This example shows how to search 15 crystals that contain cobalt for a longitudinal speed of sound of 5.3 km/s, to within 0.1 km/s, by calculating the longitudinal speed of sound of one candidate at a time with PBEsol in VASP 6.6.1.

We can make use of the mean atomic mass, which is known for every candidate and given in this table.

```
candidate              mean atomic mass (u)
CoNiPt (P3m1)                           104
LaCo2Si2 (I4/mmm)                        63
CoGe (P2_13)                             66
ScCo3C (Pm-3m)                           47
ZrCoSb (half-Heusler)                    91
Co2RuMo (P4/mmm)                         79
ZrTiCo2Bi2 (P-4m2)                      112
MgCoF4 (Cmmm)                            27
MnCo3 (Cu3Au type)                       58
CoCu (WC type)                           61
TiAlCo2 (P4/mmm)                         48
CoNiW2 (Pmmm)                           121
CoPt (P4/mmm)                           127
Al3Co2Ir (P-3m1)                         65
NbCoSi (half-Heusler)                    60
```

We can use earlier results for crystals that contain cobalt here: those with a higher mean atomic mass mostly have a lower longitudinal speed of sound, so this guides the choice.

The first candidate is MnCo3. Its longitudinal speed of sound comes out as 6.5 km/s. We are above the target, so we go to CoNiPt, whose mean atomic mass is higher at 104 u. This gives 5.3 km/s. This is close enough, so this crystal is our answer after two runs.